### Worked example: searching crystals that contain antimony for a target effective hole mass

Here is a search problem. Which of these 10 crystals that contain antimony has an effective hole mass of 0.265 mₑ to within 0.060 mₑ? We answer it with SIESTA 5.4.2 at the vdW-DF-cx level, one candidate after another.

The table below lists the minimum direct gap of each candidate, known from earlier calculations.

| candidate | minimum direct gap (eV) |
|---|---|
| InAlSb2 (P-4m2) | 0.4 |
| Al2SbAs (P-4m2) | 0.8 |
| GaAlSb2 (P-4m2) | 0.5 |
| ScGe2SbTe5 (P3m1) | 0.4 |
| Al3SbAs2 (P3m1) | 0.7 |
| GaAlSb2 (Cm) | 0.4 |
| InAlSb2 (R3m) | 0.3 |
| BiSbBr6 (C2) | 2.3 |
| BiSbO4 (Cmmm) | 1.5 |
| Li5SbO5 (C2/m) | 2.7 |

Among crystals that contain antimony, a larger minimum direct gap has mostly gone with a larger effective hole mass in earlier results, which tells us where to look. As a first try we take GaAlSb2 (Cm). The calculated effective hole mass is 0.097 mₑ. Since the result is too low, GaAlSb2 (P-4m2) comes next. Its minimum direct gap of 0.5 eV is larger. The calculation gives 0.083 mₑ. The result for GaAlSb2 (P-4m2) moved away from the target, against the rule of thumb. So the minimum direct gap is not all that counts here. Being below the target, the result points to a larger minimum direct gap. For Al3SbAs2 (minimum direct gap 0.7 eV), the calculation gave 0.225 mₑ. The result is close enough, so the search can stop here with this crystal.